## Setting the density of ScAl3 (Cu3Au type) through the share of Al replaced by In

Calculations with PBEsol, carried out in VASP 6.6.1, are used to find the share of Al replaced by In at which ScAl3 (Cu3Au type) has a density of 3.1 g/cm³, to within 0.2 g/cm³. At settings other than 0, 33.3, 66.7, 83.3 and 100 %, no runs could be done.

The calculation at 33.3 % serves as a starting point and gives 4.8 g/cm³. Being too high, the result calls for a change of setting whose direction is not yet known. The run at 66.7 % gives 6.2 g/cm³. The change moved the result away from the target, so the setting is taken to the other side, to 0 %. This gives 3.1 g/cm³. The result therefore agrees with the target of 3.1 g/cm³ within the tolerance, and no further run is needed.